The question here is at which uniaxial strain along z the volume per atom of GaN (zinc blende) reaches 11.89 Å³, within 0.02 Å³. It is answered with PBE calculations in the unnamed plane-wave code. For this question the available runs cover -3, -2, -1.5, -1, -0.5, 0, +0.5, +1, +1.5, +2, +2.5 and +3 % only.

The search begins at 0 %, where the result is 11.76 Å³.

Given that stretching a crystal usually gives it more volume, a result that is too low calls for a move toward +1 %. The run there gives 11.88 Å³.

This result lies within the tolerance, and the search ends.